We want to know at which pressure the lattice parameter b of Si4C (C2/m) comes to 3.6038 Å, allowing 0.0070 Å either way. PBEsol calculations in VASP will tell us. You can only run the calculation at the following settings: 0, 3, 6 and 9 GPa.

Starting at 9 GPa, we obtain 3.4718 Å. The current value is too low. We know that pressure usually shortens the lattice parameters. That points to 6 GPa as the next setting, and it gives 3.5141 Å. Fitting a straight line through the last two runs gives about -0.4 GPa for the target. The next run is therefore at 0 GPa, the nearest available setting, and gives 3.6062 Å. This lies within the tolerance of the target, so no further runs are needed.

Here are all of these runs together, in the order we carried them out.

| pressure (GPa) | b (Å) |
|---|---|
| 9 | 3.4718 |
| 6 | 3.5141 |
| 0 | 3.6062 |